At which pressure does the band gap of YAlInN3 (Imm2) hit 2.94 eV, within 0.03 eV? We find out by running HSE06@PBE calculations in GPAW. Before these calculations, the structures were relaxed with a different method, r2SCAN. Keep in mind that the calculations can only be done at 0, 4, 8 and 16 GPa.

The first run, at 4 GPa, gives 2.57 eV. Since the result is too low and a single run gives no direction, we add a run at 0 GPa, which gives 2.42 eV. From the last two runs, a linear estimate lands at about 13.9 GPa. The closest setting we can use is 16 GPa. Result: 2.93 eV. Close enough to the target of 2.94 eV, so we are done after three runs.